At what share of Ga replaced by Sc does the band gap of ZnGa2O4 (spinel) reach 2.898 eV, within 0.030 eV? We answer this with calculations using PBE in Quantum ESPRESSO. Only the following settings are available for runs: 0, 25, 50, 75 and 100 %.

Starting at 100 %, we find 3.026 eV. The result at the extreme setting exceeds the target, which leaves settings on a single side. Of these, 75 % is the next to run, and it returns 2.890 eV. This result is close enough to the target of 2.898 eV, and we stop here after two runs. An interpolation between the runs places the exact value of 2.898 eV at about 76.5 %.